# Locating a chosen surface energy among films with (001) faces that contain platinum

We ask which of 11 films with (001) faces that contain platinum has a surface energy of 1.13 J/m², within 0.07 J/m². We compute the surface energy for one candidate at a time with MEAM in LAMMPS 22 Jul 2025. The table gives the mean nearest-neighbour distance of the candidates, taken from earlier calculations.

\begin{tabular}{lrrr}
\hline
candidate & crystal structure & film & mean nearest-neighbour distance (Å) \\
\hline
Pt(001) & fcc & 5.9 Å & 2.74 \\
VPt2(001) & Immm & 16.8 Å & 2.69 \\
Cu2Pt(001) & I4/mmm & 14.7 Å & 2.58 \\
Pt2Mo(001) & Immm & 4.2 Å & 2.77 \\
Ni3Pt(001) & C2/c & 3.7 Å & 2.46 \\
Cu5Pt(001) & P2/m & 12.5 Å & 2.55 \\
NiPt3(001) & C2/c & 8.9 Å & 2.65 \\
Ni3Pt2(001) & C2/m & 12.4 Å & 2.51 \\
Cu4Pt(001) & Immm & 13.0 Å & 2.53 \\
CoPt(001) & P2/m & 19.4 Å & 2.62 \\
Ni2Pt(001) & P2/m & 12.5 Å & 2.51 \\
\hline
\end{tabular}

Among films with (001) faces that contain platinum, those with a larger mean nearest-neighbour distance mostly have a higher surface energy, according to earlier results. The search uses this trend.

Our first candidate, NiPt3(001), yields 1.66 J/m². Since the value is above the target, we try Cu5Pt(001), with a smaller mean nearest-neighbour distance of 2.55 Å. This gives 1.09 J/m². This lies within the tolerance, so this crystal is the one looked for.